**On the share of Ga replaced by Al required for a given volume per atom in Ga3InO6 (R3)**

The aim is to find the share of Ga replaced by Al at which Ga3InO6 (R3) has a volume per atom of 10.0 Å³, to within 0.1 Å³. Calculations were carried out with MACE-MPA-0 in MACE. Results can be obtained at 0, 33.3, 66.7 and 100 %, but not at intermediate or further settings.

The first run, at 0 %, gives 10.7 Å³.

With the first run at the outermost setting and its value too high, only settings on the opposite side are left to consider. The next run, at 33.3 %, gives 10.3 Å³.

From a linear estimate based on the last two runs, about 58 % is expected to give the target. The calculation is therefore run at 66.7 % and returns 10.0 Å³.

As this lies within the tolerance around the target value, 10.0 Å³, the search stops here after three runs.